Which pressure yields a lattice parameter c of 5.665 Å (within 0.010 Å) for BaTiS3 (P6_3/mmc)? We answer with SevenNet-0 calculations in SevenNet. The set of possible settings consists of 0, 1.5, 3, 4.5 and 6 GPa and nothing in between.

We begin with 3 GPa. The result is 5.751 Å.

We know that pressure usually shortens the lattice parameters. With the current value too high, this points to 6 GPa, which yields 5.669 Å.

We accept this result, since it falls within the tolerance around the target 5.665 Å. The search ends after two runs.